## Which of the crystals that contain selenium comes closest to the wanted density

Among 10 crystals that contain selenium, one is sought whose density equals 5.75 g/cm³ to within 0.07 g/cm³. Candidates are calculated one by one with PET-MAD-S 1.6 in UPET.

The candidates and their known mean atomic masses are listed here.

```
candidate     structure  mean atomic mass (u)
SrMgSe2            R-3m                  67.5
Sn5Te3Se2          R-3m                 113.4
GeSnTeSe         P4/mmm                  99.5
Ge6Te3Se2S         C2/m                  84.0
Pb2SeS             P2/m                 131.4
MgCu3Se2S2         P3m1                  54.6
MgHgSe2            P3m1                  95.7
Ag2SnTe2Se       Cmc2_1                 111.4
Na4Ag4Te2SeS       I4mm                  74.1
MgZn2CdSe4           Pm                  72.9
```

Earlier results for crystals that contain selenium show that those with a higher mean atomic mass mostly have a higher density. This guides the choice.

Starting with MgCu3Se2S2, the result is 4.55 g/cm³. A value below the target calls for a higher mean atomic mass. The choice is Ge6Te3Se2S, whose mean atomic mass is 84.0 u, and its result is 5.79 g/cm³. This is the crystal sought. The search ends after two runs.